### The formation energy of crystals of space group P4/mmm and a search for a chosen value

The question here was which of the 15 crystals of space group P4/mmm reaches a formation energy of -1.485 eV/atom to within 0.100 eV/atom. I used r2SCAN in the unnamed code and calculated the candidates one after the other.

From earlier calculations, I already knew the mean nearest-neighbour distance of each candidate. These values are listed here:

| candidate | mean nearest-neighbour distance (Å) |
|---|---|
| AgRh3 | 2.67 |
| Ce3ZrO8 | 2.30 |
| Zr2TiIn | 3.04 |
| Mg6Zn2GaN | 2.41 |
| AlCu2W | 2.55 |
| TiAu2MoO6 | 2.05 |
| NaTa3Zn2O10 | 2.04 |
| TaCrC2 | 2.17 |
| TaMoC2 | 2.21 |
| NbAlCu2 | 2.58 |
| TaWC2 | 2.21 |
| KLaHf2O6 | 2.21 |
| Cs2AuBiI6 | 3.22 |
| ZnGa | 2.49 |
| Al3Cu | 2.64 |

Earlier results for crystals of space group P4/mmm show that those with a larger mean nearest-neighbour distance mostly have a higher formation energy. I used this to guide my choice.

The first candidate I calculated was TaMoC2, and its formation energy came out as -0.314 eV/atom. Because the result was too high, I looked for a smaller mean nearest-neighbour distance and chose NaTa3Zn2O10 at 2.04 Å. I got -2.293 eV/atom. Since the result was below the target, I moved to a larger mean nearest-neighbour distance and tried TaCrC2 (2.17 Å), which gave -0.362 eV/atom. From a linear estimate based on the last two results, the target should lie near a mean nearest-neighbour distance of 2.09 Å. The closest remaining candidate was TiAu2MoO6, at 2.05 Å, which gave -1.439 eV/atom. So this is the crystal I was searching for, and I stopped at this point.